This search covers 8 crystals of space group P-3m1 that contain tin. The target is a volume per atom of 23.44 Å³, within 0.20 Å³. We run GFN1-xTB in tblite for one candidate at a time.

Each candidate has a known mean atomic mass. You find it in the following table.

```
candidate  mean atomic mass (u)
Si5Sn                        43
SiSn5                       104
Ge2Sn                        88
SiGeSn                       73
Ge3Sn                        84
GeSn                         96
Si3Sn                        51
Si2Sn                        58
```

This rule holds for crystals of space group P-3m1 that contain tin in earlier results: if the mean atomic mass is higher, the volume per atom is mostly larger too. It guides the search.

1. We start with Si2Sn. Its volume per atom comes out as 24.88 Å³.
2. The value is above the target. So the next crystal should have a lower mean atomic mass. Si5Sn has 43 u, and it gives 23.40 Å³.

The search ends here, after two runs. This is the crystal we looked for.